Among 12 films with (11-20) faces, we search for one whose electron affinity is 3.48 eV within 0.08 eV. The candidates are calculated one by one with PBEsol, using VASP. From earlier calculations, the band gap of each candidate is already known. The values are listed below.

\begin{tabular}{lrrr}
\hline
candidate & crystal structure & film & band gap (eV) \\
\hline
CdO(11-20) & wurtzite & 7.2 Å & 0.720 \\
Zn3HgS4(11-20) & P3m1 & 3.9 Å & 2.525 \\
ZrSiC2(11-20) & P6\_3mc & 8.2 Å & 0.892 \\
Si3Ge(11-20) & R3m & 11.6 Å, H-capped & 0.822 \\
PbHCl(11-20) & P6\_3/mmc & 7.8 Å & 0.865 \\
BeGeAs2(11-20) & P3m1 & 9.5 Å & 0.447 \\
SiGe(11-20) & R-3m & 7.9 Å, H-capped & 1.115 \\
GaBN2(11-20) & P3m1 & 4.3 Å & 1.471 \\
In2SbP(11-20) & R3m & 6.5 Å & 0.265 \\
MgZnSe2(11-20) & R3m & 4.1 Å & 2.727 \\
NaNbO3(11-20) & R3c & 11.0 Å & 2.537 \\
Y2ScAlN4(11-20) & – & 8 Å, Al at the surface & 1.495 \\
\hline
\end{tabular}

In films with (11-20) faces, as earlier results show, the electron affinity mostly decreases as the band gap becomes larger. This served as our guide in the search.

1. The first candidate is BeGeAs2(11-20), and its electron affinity comes out as 4.69 eV.
2. Too high, so we move to a larger band gap. The candidate Y2ScAlN4(11-20) has 1.495 eV and gives 1.98 eV.
3. A linear estimate from the last two results gives a band gap of about 0.915 eV. The closest remaining candidate is ZrSiC2(11-20), at 0.892 eV. It gives 2.81 eV.
4. Since the value is too low, the next choice is CdO(11-20), with a smaller band gap of 0.720 eV. Its result is 5.28 eV.
5. The next candidate is chosen with a straight line through the last two results, which meets the target at a band gap of about 0.845 eV. This is closest to PbHCl(11-20) (0.865 eV), which gives 3.53 eV.

This crystal is the one the search was after. Finding it took five runs in total.